I tried to determine the pressure at which AlNi (CsCl type) reaches an entropy at 298 K of 24.42 J/(K·mol of atoms), allowing a deviation of 0.10 J/(K·mol of atoms). All runs were done with PET-OMAD-S in UPET 0.3.1. I could only run the calculations at 0, 2.5, 5 and 7.5 GPa.

I began with a run at 0 GPa, which gave 26.45 J/(K·mol of atoms). Since I had started at one end of the range and the result was too high, I could only move in one direction. I chose 5 GPa next, and it gave 25.07 J/(K·mol of atoms).

A linear estimate from the last two runs put the target at about 7.4 GPa. I could not use that value exactly, so I ran 7.5 GPa instead and obtained 24.45 J/(K·mol of atoms). Because this result is within the tolerance of the target, I did not need any further runs.